The question is at which biaxial strain in the (001) plane the minimum direct gap of Mg2GeS2O2 (Cm) reaches 1.057 eV, within 0.008 eV. It is answered by PBEsol calculations in VASP 6.6.1. Runs can be performed at the following settings only: -1.2, 0, +1.2 and +2.4 %.

A first run at 0 % gives 1.041 eV.

This lies below the target. To see which way to go, a second run is made at −1.2 %, which gives 0.988 eV.

The search is turned around to +1.2 %, on the other side. This gives 1.080 eV.

The search ends without a setting inside the tolerance. Of the two neighbouring settings 0 % and +1.2 %, whose results enclose the target of 1.057 eV, the closer one is 0 %, at 1.041 eV. Linear interpolation between them places 1.057 eV at about +0.5 %.